At which biaxial strain in the (001) plane does the volume per atom of Ta5Si3 (I4/mcm) reach 16.161 Å³, within 0.010 Å³? I ran SevenNet-l3i5 calculations in SevenNet 0.13.0 to find out. The settings we could run are -1, -0.5, 0, +0.5 and +1 %. Nothing in between was computed.

Run 1 at 0 % comes out at 16.067 Å³. Stretching a crystal usually gives it more volume. Given that the value is too low, +0.5 % is the sensible next setting, and it gives 16.132 Å³.

Good direction, too small a step. At +1 % the result is 16.196 Å³. Neither +0.5 % nor +1 % gets within the tolerance, although the target of 16.161 Å³ lies between their results and the two settings are neighbours. Closest result: 16.132 Å³, from +0.5 %. By linear interpolation the target corresponds to about +0.73 %.